**What share of Li replaced by Cu gives LiNbO3 (R3c) the lattice parameter a we want?**

At which share of Li replaced by Cu does the lattice parameter a of LiNbO3 (R3c) reach 5.1335 Å, give or take 0.0008 Å? Calculations with PET-OMAD-S in UPET can answer that. Runs are possible at 0, 7.14, 12.5 and 25 %, and at no other settings.

The search opens at 12.5 %, with a result of 5.1379 Å. It is too high so far, but one run alone cannot tell us which way to move. A second run at 7.14 % gives 5.1350 Å. This is closer, but not there yet. The next run goes further, to 0 %, and gives 5.1311 Å. The target of 5.1335 Å turns out to lie in a gap between two neighbouring settings, 0 % and 7.14 %. Neither result is within the tolerance, so no setting qualifies. The closer one is 7.14 %, with 5.1350 Å, and a straight-line estimate between them places the target at about 4.4 %.